To find which of 13 crystals that contain sodium has a formation energy within 0.0700 eV/atom of -1.8802 eV/atom, I calculated the candidates in turn with PBE, using VASP 6.6.1. From earlier calculations, the mean nearest-neighbour distance of each candidate is already known:

```
candidate,structure,mean nearest-neighbour distance (Å)
Na5Br4Cl,I4/mmm,2.93
Na4TaO4,I4/m,2.10
RbNaH2O2,Pm,1.51
NaAgSn,P6_3/mmc,2.99
NaEuCd2,P4/mmm,3.31
KNaCo4Se4,C2/m,2.53
Rb2NaBiCl6,P4/mmm,2.85
Na4Tl3Au,P-4m2,3.19
NaZnP2HO7,P-1,1.56
Na2Se,P6_3/mmc,2.97
CsNaF2,P4/mmm,2.82
Na2IrO3,C2/m,2.14
Na3Au3Sb2,R-3m,2.97
```

For crystals that contain sodium, previous results suggest that a larger mean nearest-neighbour distance tends to mean a higher formation energy, and I picked candidates accordingly. First up was Na2IrO3, at -1.2065 eV/atom. Too high. Next I took NaZnP2HO7, whose mean nearest-neighbour distance is smaller (1.56 Å), and got -1.9825 eV/atom. That was too low. I tried Na4TaO4 next, with a mean nearest-neighbour distance of 2.10 Å, which is larger, and found -1.8438 eV/atom. So this is the crystal I was looking for, and I stopped after three runs.